Here is how I searched 8 crystals that contain zirconium for a formation energy of −2.84 eV/atom, to within 0.09 eV/atom. Each candidate was calculated separately with LDA in VASP 6.6.1. The table below lists the mean nearest-neighbour distance of each candidate, which I took from earlier calculations.

| candidate | mean nearest-neighbour distance (Å) |
|---|---|
| ZrNiGe2 (P4/nmm) | 2.5385 |
| Ba2ZrPdO6 (Fm-3m) | 2.1604 |
| ZrHfCo4SiGe3 (Amm2) | 2.3504 |
| ZrNbGe2O6 (P4/mmm) | 2.1392 |
| Zr3Si3N8 (R3) | 1.8022 |
| ZrHfO4 (Pmmn) | 2.0631 |
| ZrMoN2 (P4/mmm) | 2.1965 |
| Zr3CN2 (P-3m1) | 2.2733 |

For crystals that contain zirconium, previous results suggest that a larger mean nearest-neighbour distance tends to mean a higher formation energy, and I picked candidates accordingly.

First up was ZrHfO4, at −3.93 eV/atom. That was too low. I tried Zr3CN2 next, with a mean nearest-neighbour distance of 2.2733 Å, which is larger, and found −1.80 eV/atom. Joining the last two results with a straight line, I expected the target at a mean nearest-neighbour distance of roughly 2.1707 Å. So I took Ba2ZrPdO6 (2.1604 Å) and got −2.82 eV/atom. That makes this the crystal I was after, matching −2.84 eV/atom closely enough.